Of 8 platinum-doped crystals, one with a change in volume per atom of 0.854 %, within 0.050 %, is sought. Each candidate is calculated in turn with PBEsol in the unnamed plane-wave code.

Earlier calculations give the following values of distance to the site's neighbours for the candidates.

| candidate | crystal structure | defect | mean distance to neighbours (Å) |
|---|---|---|---|
| Cr3Ir | Pm-3n | Pt-doped, cell of 32 atoms | 2.5878 |
| Ni3Si | Cu3Au type | Pt-doped, cell of 32 atoms | 2.5207 |
| NbN | NiAs type | Pt-doped, cell of 36 atoms | 2.3591 |
| TiO2 | I4_1/amd | Pt-doped, cell of 30 atoms | 1.9826 |
| IrRu | Cm | Pt-doped, cell of 30 atoms | 2.7196 |
| In3Ni2 | P-3m1 | Pt-doped, cell of 30 atoms | 2.8029 |
| AlNi | CsCl type | Pt-doped, cell of 32 atoms | 2.5758 |
| Nb | bcc | Pt-doped, cell of 32 atoms | 2.8257 |

Trend for platinum-doped crystals from earlier results: larger distance to the site's neighbours, mostly smaller change in volume per atom. The candidates are chosen accordingly.

1. Starting with Pt-doped NbN, the change in volume per atom comes out as 0.744 %.
2. Since the last result is too low, the next candidate has a smaller distance to the site's neighbours: Pt-doped TiO2, at 1.9826 Å, giving 0.865 %.

This crystal is the one sought, and the search ends.